Target: a phonon-limited resistivity at 300 K of 11.5 μΩ cm, within 2.0 μΩ cm, among 14 crystals that contain titanium. Each candidate is calculated in turn with PBEsol in the unnamed code.

The table lists the Drude plasma energy of the candidates, taken from earlier calculations.

| candidate | Drude plasma energy (eV) |
|---|---|
| Ti2VC3 (I4/mmm) | 4.5 |
| Ti3CdC (Pm-3m) | 3.2 |
| TiNbSi3Ge (C2) | 4.2 |
| TiTa3Ru2 (P4/mmm) | 3.7 |
| TiMoSi4 (C2/m) | 4.7 |
| Ti2InW (P4/mmm) | 3.8 |
| Ti2AlCu (P4mm) | 3.5 |
| TiMoSi2Ge2 (F222) | 3.5 |
| Zr2Ti2SiGe (P4mm) | 3.5 |
| TiAlIr (I4mm) | 3.3 |
| TiMoC (I4_1md) | 3.0 |
| ZrTiSi4 (F222) | 5.2 |
| TiRu (CsCl type) | 5.0 |
| TiWC (I-4m2) | 3.2 |

The choice is guided by earlier results for crystals that contain titanium: where the Drude plasma energy is higher, the phonon-limited resistivity at 300 K is mostly lower.

First, TiMoC is calculated: 74.0 μΩ cm. To lower the result, ZrTiSi4 is chosen for its higher Drude plasma energy of 5.2 eV. It gives 12.8 μΩ cm. This is within tolerance of the target, 11.5 μΩ cm, so this crystal is the one sought. The search took two runs.